Target: a minimum direct gap of 1.372 eV, within 0.080 eV. Candidates: 14 crystals of three elements. Method: r2SCAN in the unnamed plane-wave code, one candidate per run. We used structures relaxed with r2SCAN+rVV10. The known mean atomic masses of the candidates are as follows.

| candidate | structure | mean atomic mass (u) |
|---|---|---|
| Mo2Te3Se | P3m1 | 108.95 |
| W3MoSe8 | P-6m2 | 106.60 |
| W3MoS8 | P-6m2 | 75.33 |
| GeBi2Se4 | R3m | 115.21 |
| Bi4Te3S3 | C2/m | 131.49 |
| SnPS3 | Pc | 49.17 |
| W4Te5S3 | Cm | 122.46 |
| SiPS3 | Pc | 31.05 |
| Ga2BrN | P-6m2 | 58.34 |
| W3MoO8 | P-6m2 | 64.62 |
| GePS3 | Pc | 39.96 |
| ScInTe3 | Cmc2_1 | 108.52 |
| GeSn3O4 | P4mm | 61.59 |
| Ge3Sn5O8 | Imm2 | 58.71 |

Among crystals of three elements, those with a higher mean atomic mass mostly have a smaller minimum direct gap, according to earlier results. The search uses this trend. The search begins with W4Te5S3, which gives 1.155 eV. Since this is too low, a crystal with a lower mean atomic mass is taken next: ScInTe3, with a mean atomic mass of 108.52 u, which gives 0.856 eV. The value for ScInTe3 moved away from the target. Thus mean atomic mass is not the only factor. We go on. Since the value is too low, we try W3MoO8. Its mean atomic mass of 64.62 u is lower. The result is 1.371 eV. It meets the target within the tolerance. The search ends after three runs.